## Which of the crystals with the rock-salt structure has the wanted minimum direct gap

Which of 15 crystals with the rock-salt structure has a minimum direct gap of 9.33 eV, within 0.20 eV? Candidates are calculated one at a time with PBE0@PBE in GPAW 26.7.0. Structures were relaxed beforehand with PBEsol.

Known mean atomic mass for all candidates:

```json
[
  {"candidate": "NaCl", "mean atomic mass (u)": 29.2},
  {"candidate": "RbI", "mean atomic mass (u)": 106.2},
  {"candidate": "RbF", "mean atomic mass (u)": 52.2},
  {"candidate": "NaI", "mean atomic mass (u)": 74.9},
  {"candidate": "RbBr", "mean atomic mass (u)": 82.7},
  {"candidate": "AlN", "mean atomic mass (u)": 20.5},
  {"candidate": "NaBr", "mean atomic mass (u)": 51.4},
  {"candidate": "CsF", "mean atomic mass (u)": 76.0},
  {"candidate": "CsBr", "mean atomic mass (u)": 106.4},
  {"candidate": "KCl", "mean atomic mass (u)": 37.3},
  {"candidate": "KF", "mean atomic mass (u)": 29.0},
  {"candidate": "KBr", "mean atomic mass (u)": 59.5},
  {"candidate": "LiF", "mean atomic mass (u)": 13.0},
  {"candidate": "NaF", "mean atomic mass (u)": 21.0},
  {"candidate": "CsH", "mean atomic mass (u)": 67.0}
]
```

Among crystals with the rock-salt structure, a higher mean atomic mass has mostly gone with a smaller minimum direct gap in earlier results, so the choice is made with that in mind.

The search starts with RbF, whose minimum direct gap comes out at 8.74 eV. Since this falls short, a candidate with a lower mean atomic mass is chosen: KCl (37.3 u), which returns 7.37 eV. Against expectation, KCl lands further from the target. Clearly mean atomic mass is not the only factor, and the search continues. With the value too low, LiF comes next for its lower mean atomic mass of 13.0 u, and it gives 12.32 eV. The two most recent results, joined by a straight line, point to a mean atomic mass of roughly 27.7 u. KF, with 29.0 u, is the nearest remaining candidate, and its calculation gave 9.20 eV. Found it. This crystal meets the tolerance after four runs.